The aim is to find the biaxial strain in its plane at which ZrTiSnSe6 (single layer) reaches an ionisation energy of 5.92 eV, to within 0.02 eV. We use PBEsol calculations, run in SIESTA. For the structures, we relied on a prior relaxation with r2SCAN. The settings we can compute are limited to -1.2, 0, +1.2 and +2.4 %.

The starting point is 0 %, with a result of 5.83 eV.

We are below the target but do not yet know which way to go, so we also run at +2.4 %. That gives 6.02 eV.

From a straight line through the two latest points, the target should lie near +1.1 %. At +1.2 %, the nearest available setting, we get 5.93 eV.

With that, the result is within the tolerance and the search is done.

Below is the full list of runs described so far, in the order in which they were made.

| strain (%) | ionisation energy (eV) |
|---|---|
| 0 | 5.83 |
| 2.4 | 6.02 |
| 1.2 | 5.93 |